The objective is a lattice parameter a of 4.218 Å for CdHgTeS (R3m), to within 0.007 Å, by adjusting the share of Cd replaced by Zn. Each run is a Stillinger-Weber calculation in LAMMPS 22 Jul 2025. Calculations are available only at the following settings: 0, 33.3, 66.7 and 100 %.

The search begins at 66.7 %, which gives 4.266 Å. Since the result exceeds the target and the direction is not yet known, a further run is made at 0 %, giving 4.356 Å. The step proved to be in the wrong direction. A run at 100 %, on the opposite side, yields 4.220 Å. This is within the tolerance of the target, and the search ends.